The task is to find the biaxial strain in the (100) plane at which Fe3Co2 (Fmmm) has a volume per atom of 11.004 Å³, within 0.020 Å³, using PBEsol in VASP. Calculations are available only at the following settings: -2, -1, 0, +1 and +2 %.

The first run, at 0 %, gives 10.864 Å³. It is known that stretching a crystal usually gives it more volume. As the value is too low, the search moves to +1 % and obtains 10.947 Å³.

A straight line through the last two runs reaches the target at about +1.7 %. The nearest available setting, +2 %, gives 11.038 Å³. Between the adjacent settings +1 % and +2 % the result passes through 11.004 Å³, but neither setting gives a value within the tolerance. The best available choice is +2 %, at 11.038 Å³. The target would be reached at about +1.6 % on a straight line between the two results.